The task is to find the thickness of a film with (11-20) faces at which the electron affinity of KBrO3 (R3m) reaches 2.11 eV, within 0.02 eV. We answer it with r2SCAN calculations in the unnamed plane-wave code. Here the available settings are 5.9, 8.9, 11.8 and 14.8 Å, and results exist for no others.

A first calculation at 11.8 Å yields 2.18 eV. This is too high, and with a single run it is not clear which way to go, so a second run is made at 8.9 Å. It gives 2.10 eV. Since this lies within the tolerance of the target value, we stop here, having made two runs in total.